The task is to find which of 12 crystals of two elements has a minimum optical phonon frequency of 56 cm⁻¹, within 5 cm⁻¹. The minimum optical phonon frequency is computed with PBEsol in VASP, one candidate at a time.

The table below lists the volume per atom of each candidate, taken from earlier calculations.

```
candidate,volume per atom (Å³)
Al2Ni (CdI2 type),13.501
FeSi2 (P4/mmm),12.217
Cu2Ir (CdI2 type),12.540
SrC2 (C2/c),18.731
CaHg2 (P6/mmm),24.645
PtRu (P4/mmm),14.122
Nb3W (P2/m),16.908
NbW3 (P4/mmm),16.064
AgRu3 (Cu3Au type),14.105
Fe4N (Pm-3m),10.128
Ta5Nb (P2/m),17.659
Si3N4 (P31c),10.532
```

Among crystals of two elements, a larger volume per atom has mostly gone with a lower minimum optical phonon frequency in earlier results, and this guides which candidate to try next.

Run 1: Al2Ni, giving 171 cm⁻¹. To bring the value down toward the target, we try a larger volume per atom. CaHg2, at 24.645 Å³, gives 43 cm⁻¹. Too low. We move to a crystal with a smaller volume per atom, namely Ta5Nb (17.659 Å³), which gives 64 cm⁻¹. A straight line through the last two results suggests a volume per atom near 20.320 Å³. SrC2, at 18.731 Å³, is the nearest remaining candidate and yields 54 cm⁻¹. That result is within the tolerance, so this crystal is the one sought.